Aim: the share of Si replaced by In that brings the lattice parameter c of NiPtSi2 (Pmn2_1) to 5.821 Å, within 0.020 Å. Method: PET-MAD-S 1.6 in UPET 0.3.1. The set of settings I can compute is fixed to 0, 6.25, 12.5 and 25 %, and no other setting can be checked.

I start at 6.25 %. The result is 5.867 Å. The value is above the target, and one run does not show the direction. A second run at 0 % gives 5.824 Å. That meets the target of 5.821 Å within the tolerance, and the search ends after two runs.